### A crystal with the wanted elastic constant C11, picked from crystals of two elements

Looking for an elastic constant C11 of 96 GPa within 3 GPa among 11 crystals of two elements, calculating one candidate at a time with PBE+D3 in GPAW 26.7.0. The table below gives the mean nearest-neighbour distance of each candidate, taken from earlier calculations.

| candidate | mean nearest-neighbour distance (Å) |
|---|---|
| CuBr (zinc blende) | 2.444 |
| LiHg (CsCl type) | 2.842 |
| GaSb (wurtzite) | 2.667 |
| AlSb (wurtzite) | 2.674 |
| InSb (wurtzite) | 2.835 |
| ZnS (wurtzite) | 2.330 |
| GaAs (zinc blende) | 2.480 |
| CdAg (CsCl type) | 2.909 |
| InS (rock salt) | 2.814 |
| LaSn3 (Cu3Au type) | 3.368 |
| MgO (rock salt) | 2.107 |

For crystals of two elements, past results show mean nearest-neighbour distance and elastic constant C11 mostly moving in opposite directions: a larger mean nearest-neighbour distance, a lower elastic constant C11. That steers the search.

We started with InSb. Its elastic constant C11 comes out at 71 GPa. Too low, so we chose AlSb, with a smaller mean nearest-neighbour distance of 2.674 Å. It gives 96 GPa. That settles it: this is the crystal we were looking for.